# On the strain along [010] under uniaxial stress required for a given effective hole mass of Al2Ge4O11 (P-1)

The aim is to find the strain along [010] under uniaxial stress at which the effective hole mass of Al2Ge4O11 (P-1) equals 3.34 mₑ, within a tolerance of 0.01 mₑ. The calculations use r2SCAN+D3(BJ) in VASP. The set of settings at which calculations were possible is limited to -1, -0.5, 0, +0.5 and +1 %.

Calculated at 0 %, the value is 3.29 mₑ. The result falls short of the target, but one run alone does not show which way to move. A second run at −0.5 % gives 3.24 mₑ. A linear estimate from the last two runs places the target near +0.50 %. The closest setting that can be used is +0.5 %, and there the value is 3.32 mₑ. The direction was correct but the step too small. A further run at +1 % yields 3.34 mₑ. The target is thus reached within the tolerance, and the search ends here.